The exercise asked at which biaxial strain in the (001) plane the band gap of Si (diamond) reached 0.180 eV, within 0.010 eV. Calculations with PBEsol in Quantum ESPRESSO were used to answer it. The available settings were -2.4, -1.6, -0.8 and 0 %, and no calculations were made between or beyond them.

The search started with a run at 0 %, which gave 0.467 eV. With the first run at the end of the available range and its result too high, every remaining candidate lay on one side. We took -0.8 % next and obtained 0.373 eV.

Treating the last two results as lying on a straight line gave an estimate of about -2.44 %, so the next run was made at -2.4 %, yielding 0.182 eV. With the result inside the tolerance around the target of 0.180 eV, the search finished after three runs.